# Searching crystals that contain gallium for a target volume per atom

We search 15 crystals that contain gallium for one with a volume per atom of 12.07 Å³, within 0.60 Å³, computing candidates one by one with SevenNet-l3i5 in SevenNet. Each candidate's mean atomic mass is known beforehand and given below.

```json
[
  {"candidate": "YSc2GaN4", "structure": "R3m", "mean atomic mass (u)": 38.1},
  {"candidate": "ScGaSi2O7", "structure": "C2", "mean atomic mass (u)": 25.7},
  {"candidate": "Mg2GaAgS4", "structure": "Pmn2_1", "mean atomic mass (u)": 44.3},
  {"candidate": "GaInP2", "structure": "P3m1", "mean atomic mass (u)": 61.6},
  {"candidate": "ScAlGa2O6", "structure": "Cm", "mean atomic mass (u)": 30.7},
  {"candidate": "AlGa2In2P5", "structure": "R3m", "mean atomic mass (u)": 55.1},
  {"candidate": "Al2Ga2InSbAs4", "structure": "Cm", "mean atomic mass (u)": 73.0},
  {"candidate": "Al3GaIn4S12", "structure": "R3", "mean atomic mass (u)": 49.7},
  {"candidate": "Ga2CuAgTe2Se2", "structure": "C2", "mean atomic mass (u)": 90.5},
  {"candidate": "Ti3GaN2", "structure": "P6_3/mmc", "mean atomic mass (u)": 40.2},
  {"candidate": "Sc2AlGaN4", "structure": "I4/mmm", "mean atomic mass (u)": 30.3},
  {"candidate": "Sc3Ga3In2N8", "structure": "Pm", "mean atomic mass (u)": 42.9},
  {"candidate": "Ga2InN3", "structure": "Cmc2_1", "mean atomic mass (u)": 49.4},
  {"candidate": "AlGaIn2S5O", "structure": "Cm", "mean atomic mass (u)": 50.3},
  {"candidate": "Ti2GaN", "structure": "R3m", "mean atomic mass (u)": 44.9}
]
```

Guiding the search is a trend seen earlier in crystals that contain gallium, whose members with a higher mean atomic mass mostly show a larger volume per atom.

For Sc3Ga3In2N8, the first candidate, the result is 13.84 Å³. With the result too high, we turn to Ti3GaN2, which has a lower mean atomic mass (40.2 u). Result: 11.90 Å³. Ti3GaN2 meets the target with 11.90 Å³, after two runs.